The aim is to find, among 12 crystals of space group P3m1, a crystal whose elastic constant C33 is 260.2 GPa to within 4.0 GPa. The elastic constant C33 was computed with EAM in LAMMPS, one candidate at a time. Below, the candidates are listed together with their mean nearest-neighbour distance from earlier calculations.

| candidate | mean nearest-neighbour distance (Å) |
|---|---|
| AlCuPt2 | 2.651 |
| Fe3NiPdPt | 2.444 |
| Ti2Ta | 2.825 |
| Fe3CoPt2 | 2.524 |
| NiAg | 2.601 |
| Fe2PdPt | 2.555 |
| AlCo3Cu4 | 2.519 |
| Al3Cu4Ag3 | 2.690 |
| Cu3AgPt2 | 2.594 |
| CoNiPt | 2.517 |
| Co2Ni2PdPt | 2.523 |
| Co10NiAg | 2.500 |

Among crystals of space group P3m1, a larger mean nearest-neighbour distance mostly goes with a lower elastic constant C33, according to earlier results. This guides which candidate to try next.

We started with Fe2PdPt, which gives 237.7 GPa. The result falls short of the target, which points to a crystal with a smaller mean nearest-neighbour distance. For CoNiPt, with 2.517 Å, the value is 280.6 GPa. A linear estimate from the last two results places the target near a mean nearest-neighbour distance of 2.535 Å. The closest remaining candidate is Fe3CoPt2, at 2.524 Å, which gives 261.5 GPa. That matches the target of 260.2 GPa, so this is the crystal sought, found after three runs.